Candidates: 12 crystals with the fluorite structure that contain oxygen. Target volume per atom: 9.08 Å³, within 0.10 Å³. Method: PBEsol in VASP 6.6.1, one candidate at a time.

Below, each candidate appears with its known mean atomic mass.

```
candidate	mean atomic mass (u)
CeO2	57
CuO2	32
CO2	15
AgO2	47
ZrO2	41
CdO2	48
OF2	18
PbO2	80
HfO2	70
TiO2	27
RhO2	45
SnO2	50
```

Earlier results for crystals with the fluorite structure that contain oxygen show a trend. Those with a higher mean atomic mass mostly have a larger volume per atom. This guides the choice.

1. The first candidate is AgO2. Its volume per atom comes out at 10.85 Å³.
2. That is too high. The next candidate has a lower mean atomic mass: TiO2, at 27 u. It gives 9.11 Å³.

This crystal meets the target of 9.08 Å³. The search stops.